The aim is to find the strain along [111] under uniaxial stress that brings the maximum zone-centre phonon frequency without LO shift of CoSi2 (fluorite) to 367.8 cm⁻¹ within 1.0 cm⁻¹, using PBEsol calculations performed in VASP. The available runs are restricted to the settings -3, -2, -1 and 0 %.

The initial run is made at 0 % and gives 344.5 cm⁻¹.

Because the initial run was made at the extreme setting and its value was too low, the search could continue in one direction only. At -2 % the value is 361.0 cm⁻¹.

From the last two runs, a linear estimate puts the target at approximately -2.8 %. The next run is therefore at -3 %, the nearest setting available, and gives 368.4 cm⁻¹.

With this result the target of 367.8 cm⁻¹ is met within the tolerance, and the search ends.